# Finding the share of Se replaced by S at which GeSnSe4 (single layer) attains a target lattice parameter a

This section determines the share of Se replaced by S at which GeSnSe4 (single layer) has a lattice parameter a of 3.5177 Å, to within 0.0090 Å, using PBEsol calculations in VASP 6.6.1. I could run the calculations only at the following settings: 0, 37.5, 50, 87.5 and 100 %.

My first calculation was made at 50 % and gave 3.6140 Å. Too high a value and no indication of direction led to a second run, at 0 %, which yielded 3.6930 Å. That step took the value away from the target. The next run was at 100 %, on the opposite side, and gave 3.5187 Å. This falls within the tolerance, and the search was complete.